Goal: among 15 films with (10-10) faces, find one whose maximum atomic spin moment is 2.01 μB within 0.10 μB. Method: PBE calculations in Quantum ESPRESSO 7.5, one candidate after another. From earlier calculations, the density of states near the Fermi level of every candidate is already known:

| candidate | crystal structure | film | DOS within 0.2 eV of the Fermi level (states/eV per atom) |
|---|---|---|---|
| Ni(10-10) | hcp | 17.2 Å | 2.0 |
| CrSb(10-10) | NiAs type | 10.4 Å | 0.4 |
| NbMnAs2(10-10) | – | 9 Å, As at the surface | 0.7 |
| FeGe(10-10) | P6/mmm | 11.5 Å | 0.8 |
| Ni2Pd(10-10) | CdI2 type | 9.1 Å | 1.7 |
| FeSi(10-10) | NiAs type | 7.2 Å | 0.9 |
| NbMnP2(10-10) | P-3m1 | 8.6 Å | 0.7 |
| TiNb3C2(10-10) | – | 11 Å, Ti at the surface | 0.7 |
| MnCrSe2(10-10) | P-3m1 | 6.6 Å | 0.6 |
| AlCo(10-10) | R-3m | 6.3 Å | 1.0 |
| MnBi(10-10) | NiAs type | 3.7 Å | 0.5 |
| ZnCo(10-10) | P6/mmm | 11.3 Å | 0.8 |
| Cr3Sb2As(10-10) | – | 10 Å, As at the surface | 0.5 |
| Co2Pd(10-10) | CdI2 type | 4.6 Å | 1.0 |
| TiFeS2(10-10) | P-3m1 | 5.8 Å | 0.9 |

For films with (10-10) faces, earlier results give a useful rule: when the density of states near the Fermi level is higher, the maximum atomic spin moment is mostly smaller. The choice below follows this rule.

The first candidate is AlCo(10-10). Its maximum atomic spin moment comes out as 1.25 μB. This is too low, so the next candidate should have a lower density of states near the Fermi level. We take NbMnAs2(10-10), whose density of states near the Fermi level is 0.7 states/eV per atom. It gives 3.32 μB. The result is above the target. The next choice is a crystal with a higher density of states near the Fermi level: FeSi(10-10), at 0.9 states/eV per atom. It gives 1.25 μB. Too low. Following the rule of thumb, we pick FeGe(10-10), with a lower density of states near the Fermi level of 0.8 states/eV per atom. The result is 1.95 μB. The result lies within the tolerance around the target, which makes this crystal the answer to the search.